### Selection of crystals of space group R3m by minimum direct gap

Calculations with r2SCAN+D3(BJ) in the unnamed plane-wave code are used to search 14 crystals of space group R3m for a minimum direct gap of 1.8 eV, within 0.1 eV. One candidate is calculated at a time.

The candidates and their volume per atom, as obtained in earlier calculations, are listed in the table below.

```
candidate,volume per atom (Å³)
GaN,11.3
Al2TeSe,28.0
Zn3CdSe2S2,22.2
AlN,10.3
Al4GaP5,20.2
GaInTeSe,30.0
Cs4CdAsP,45.9
KNbO3,12.9
Ga2TeSe,27.4
InBiSe3,27.2
Zn5Te2Se2S,23.9
In2TeSe,32.6
InSe,29.6
GaSe,24.5
```

Among crystals of space group R3m, a larger volume per atom has in earlier results mostly gone with a smaller minimum direct gap. The choice of candidates is guided accordingly.

A first calculation, for Ga2TeSe, gives 0.9 eV.

The result lies below the target, so Al4GaP5 is taken next because of its smaller volume per atom of 20.2 Å³. It gives 2.7 eV.

A straight line through the last two results puts the target at a volume per atom of about 23.8 Å³. Of the remaining candidates, Zn5Te2Se2S comes nearest (23.9 Å³), and it gives 0.9 eV.

The linear estimate based on the last two results corresponds to a volume per atom of approximately 22.1 Å³. The next candidate is therefore Zn3CdSe2S2, with 22.2 Å³, which gives 1.9 eV.

The crystal sought has thus been found after four runs.